The density of CoRh2O4 (spinel) is to be brought to 7.433 g/cm³, within 0.010 g/cm³, by adjusting the biaxial strain in the (001) plane. Each run is a PBEsol calculation in VASP. The settings open to calculation are restricted to -2, -1, 0, +1 and +2 %.

At 0 %, the starting point, the result is 7.296 g/cm³.

The value so far is too low. Since stretching a crystal usually lowers its density, the next setting is -1 %, which gives 7.360 g/cm³.

The straight line through the two most recent results meets the target at about -2.1 %. The nearest possible setting is -2 %, and it gives 7.427 g/cm³.

This falls within the tolerance of the target, so the search ends.